We look for a band gap of 0.606 eV, within 0.100 eV, among 15 crystals that contain indium. One crystal is calculated at a time. The method is LDA, and the program is FLEUR MaX-R8.1. Before these calculations, all structures had been relaxed with PBEsol. The mean atomic masses of all candidates are known in advance. They are shown below.

| candidate | structure | mean atomic mass (u) |
|---|---|---|
| AgInTe2 | P3m1 | 119.47 |
| InAu | P4/mmm | 155.89 |
| Ga3InN4 | Pm-3m | 47.50 |
| In2Cu2SeS3 | C2 | 66.49 |
| GaInO3 | R32 | 46.51 |
| MgIn | CsCl type | 69.56 |
| InBSb2 | P3m1 | 92.29 |
| SrLaInO4 | I4mm | 57.91 |
| La2ScInO6 | P2_1/c | 53.36 |
| GaInCu2O4 | C2/m | 46.95 |
| NbInO4 | Cmmm | 45.29 |
| AlGaInN3 | P3m1 | 42.26 |
| GaIn2S3 | P-3m1 | 65.92 |
| AlInAsP | R3m | 61.92 |
| Al2In2As3P | Fmm2 | 67.42 |

Among crystals that contain indium, a higher mean atomic mass usually goes with a smaller band gap. The search uses this to pick the next candidate. The first crystal tried is NbInO4, with a band gap of 1.992 eV. The value is too high. The next crystal, MgIn, has a higher mean atomic mass of 69.56 u. The result is 0.000 eV. The last two results, joined by a straight line, suggest a mean atomic mass of about 62.18 u. AlInAsP is nearest among those left, at 61.92 u. It gives 0.633 eV. The result is within the tolerance of the target. This crystal is the answer, found after three runs.